This section searches for the biaxial strain in the (100) plane that brings the refractive index at 589 nm of Cu2SiSe3 (Cc) to 3.28, to within 0.01, using r2SCAN calculations in VASP. For this question the available settings are 0, +1.5, +3 and +4.5 %. No other values can be computed.

The first run, at 0 %, gives 3.30. The first run used a setting at one end of the available range, and its result was too high. Only settings on one side of it remain, so the next run uses +3 %, which gives 3.19. The target lies between the results at 0 % and +3 %, so the next run is at +1.5 %, between them. It gives 3.28. Since this falls within the tolerance, the search is complete after three runs.